Among 9 crystals of space group P2/m, we seek one whose mean nearest-neighbour distance is 2.1040 Å, to within 0.0300 Å. Each candidate is calculated in turn with PBEsol, using VASP. We have at our disposal the mean atomic mass of each candidate, listed in the table below.

| candidate | mean atomic mass (u) |
|---|---|
| Co4NiCu2Ru | 65.3 |
| YSc4GaN6 | 35.2 |
| TiRu2WO8 | 46.8 |
| InAu3Sb | 165.5 |
| Ti5Si3Ge2 | 46.9 |
| Li2GaInO4 | 32.8 |
| CoPt | 127.0 |
| YScAlN3 | 33.8 |
| Ti3SiO8 | 25.0 |

Earlier results for crystals of space group P2/m show that those with a higher mean atomic mass mostly have a larger mean nearest-neighbour distance as well. This guides the choice of the next candidate.

1. We begin with Co4NiCu2Ru, for which the calculation gives 2.4769 Å.
2. The value lies above the target, which points to a crystal with a lower mean atomic mass. For Ti3SiO8, with 25.0 u, the result is 1.8661 Å.
3. A linear estimate from the last two results places the target near a mean atomic mass of 40.7 u. The closest remaining candidate is YSc4GaN6, with 35.2 u. It yields 2.2196 Å.
4. Joining the last two results by a straight line, we expect the target at a mean atomic mass of roughly 31.9 u. Among the candidates left, Li2GaInO4 (32.8 u) is nearest, and its result is 2.0859 Å.

The value is within the tolerance of the target, and this crystal is the one sought.